At which pressure does the density of HfSi2GeO8 (P3m1) come to 2.98 g/cm³, within 0.01 g/cm³? We answer this with calculations using r2SCAN in VASP. The settings available for the runs were 0, 1.5, 3 and 4.5 GPa, and no others.

Starting with 0 GPa, we get 2.91 g/cm³.

The value so far is too low. Since pressure raises the density, the next setting should lie on the side that corrects this, so we try 3 GPa, which gives 2.98 g/cm³.

With this result inside the tolerance, we can stop the search.